We look for a crystal among 14 crystals that contain lanthanum whose formation energy is -2.7122 eV/atom, to within 0.1000 eV/atom. Each candidate is calculated in turn with SevenNet-l3i5, using SevenNet. The table below gives the volume per atom of the candidates, as obtained in earlier calculations.

```
candidate            volume per atom (Å³)
Ba2LaTaO6 (R-3)                     16.60
NaLaTiSnO6 (P4/mmm)                 12.77
KLaHf2O6 (P4/mmm)                   14.03
LaTaSiGeO8 (I-4m2)                  12.61
LaScAl2O6 (R32)                     10.50
La4Te3N2 (Pnnm)                     30.60
La2HgSnO6 (R-3)                     15.74
RbLaTi2O6 (P4/mmm)                  12.46
LaAl2B (P6_222)                     18.62
La3LuCl4O4 (I4mm)                   19.16
LaScAl2O6 (Imm2)                    10.51
LaTaS2O2 (R-3m)                     17.89
LaSc2AlO6 (P3m1)                    11.88
LaYCu2Sb4 (P4mm)                    24.09
```

Since earlier results for crystals that contain lanthanum show that a larger volume per atom mostly goes with a higher formation energy, the volume per atom serves as a guide in this search.

The search begins with KLaHf2O6. Its calculated formation energy is -3.2964 eV/atom. Since the value is too low, the next candidate is LaTaS2O2, with a larger volume per atom of 17.89 Å³. Its result is -1.8573 eV/atom. From a linear estimate through the last two results, the target lies near a volume per atom of 15.60 Å³. The closest remaining candidate is La2HgSnO6, at 15.74 Å³, which gives -2.2081 eV/atom. Taken together, the results and the search rule indicate that the wanted crystal should have a volume per atom in the range from 14.03 Å³ to 15.74 Å³. None of the untried candidates has a volume per atom in this range, so the search stops here. Of all crystals computed, La2HgSnO6 came closest, with -2.2081 eV/atom.